The question is which biaxial strain in the (010) plane brings the volume per atom of NiGe (Pnma) to 13.525 Å³, within 0.020 Å³. Calculations with PBE in the unnamed code answer it. The set of possible settings is limited to -3, -2, -1 and 0 %.

The first run, at 0 %, gives 13.726 Å³.

The value so far is too high. It is known that stretching a crystal usually gives it more volume. This points to −1 %. The run there gave 13.621 Å³.

A straight line through the last two runs reaches the target near −1.9 %. The nearest available setting is −2 %. It gives 13.522 Å³.

The value falls inside the tolerance. The search took three runs in all.